Which of 11 crystals that contain phosphorus has a band gap of 1.254 eV, within 0.050 eV? To answer this, the band gap is calculated for one candidate at a time with PBE+D3 in GPAW. All crystal structures were relaxed beforehand with LDA. The search is guided by the mean atomic mass, known for all candidates and given below.

```
candidate    structure  mean atomic mass (u)
GaIn2P3             Cc                 65.38
Al3AsP2           Imm2                 36.30
In4Sb2AsP          I-4                101.09
InP        zinc blende                 72.90
Mg2PbPBr3       P4/mmm                 75.21
GaIn2P3           Imm2                 65.38
Al2AsP           P-4m2                 39.96
Al2AsP            P3m1                 39.96
In4Sb2AsP         Aem2                101.09
Ag2BiPO6            R3                 55.17
GaIn2P3             Cm                 65.38
```

Previous work on crystals that contain phosphorus shows that a higher mean atomic mass usually goes with a smaller band gap. Within crystals that contain phosphorus, this serves as a guide when choosing which candidate to calculate. Beginning with Al3AsP2, the result is 1.430 eV. This is too high, so the next candidate has a higher mean atomic mass: Al2AsP (P-4m2), with 39.96 u. It gives 1.229 eV. This crystal matches the target within the tolerance and is the one sought.